Finding the biaxial strain in the (110) plane that gives NaMnBi (P4/nmm) a target minimum direct gap

For NaMnBi (P4/nmm), the biaxial strain in the (110) plane giving a minimum direct gap of 1.654 eV within 0.005 eV is sought through TASK calculations in GPAW. Geometry relaxation had been carried out with r2SCAN before these calculations. We considered exclusively the values -1.5, -0.75, 0, +0.75 and +1.5 %.

A first calculation at 0 % returns 1.621 eV. Below target after one run, the search continues at +1.5 %, with a result of 1.565 eV. From a straight line through the two latest results, the target lies near -0.88 %. We use -0.75 %, the closest setting, and obtain 1.651 eV. Since this matches the target of 1.654 eV within the tolerance, no further runs are needed.